### Dependence of the uniaxial stress of Ti2Al5Ag (P2) on strain along [001] under uniaxial stress

Calculations with PET-OMAD-S in UPET are used to find the strain along [001] under uniaxial stress at which Ti2Al5Ag (P2) has a uniaxial stress of −2.2 GPa, within 0.2 GPa. Runs are possible only at the following settings: -2, -1, +1 and +2 %.

At −1 %, a value of −1.1 GPa is obtained in the first run.

Because more stretching needs more tensile stress, and the value so far is too high, the search was moved to −2 %. A value of −2.3 GPa was found. The result is close enough to −2.2 GPa, so the search is ended. In total, two runs were made.